Which of 9 crystals of four elements has a band gap of 3.220 eV, within 0.080 eV? To find out, we calculate the band gap with mBJ in VASP, one candidate at a time. The crystal structures were relaxed beforehand with r2SCAN, a different method from the one used for these values.

To guide the search, the mean atomic mass of each candidate is listed below:

| candidate | mean atomic mass (u) |
|---|---|
| Sr2LiReO6 (Fm-3m) | 46.4 |
| Ba2ZrSnO6 (P4/mmm) | 58.1 |
| NaLiY2Se4 (Cm) | 65.5 |
| AlInCd2O5 (P6_3/mmc) | 49.6 |
| Lu2YSc3O9 (P3m1) | 47.8 |
| LaMgAlO4 (I4mm) | 36.3 |
| AgHgPS3 (Cc) | 72.6 |
| Sr3HfTi2O9 (Cmmm) | 45.4 |
| Cd4SiSnO8 (P2/m) | 51.7 |

For crystals of four elements, earlier results show that mean atomic mass and band gap tend to move in opposite directions: a higher mean atomic mass mostly means a smaller band gap. We use this to pick the next candidate. Our first calculation, for LaMgAlO4, gives 3.967 eV. The result is above the target, so we turn to a crystal with a higher mean atomic mass, namely Sr3HfTi2O9 (45.4 u), which gives 3.208 eV. This is the crystal we were looking for.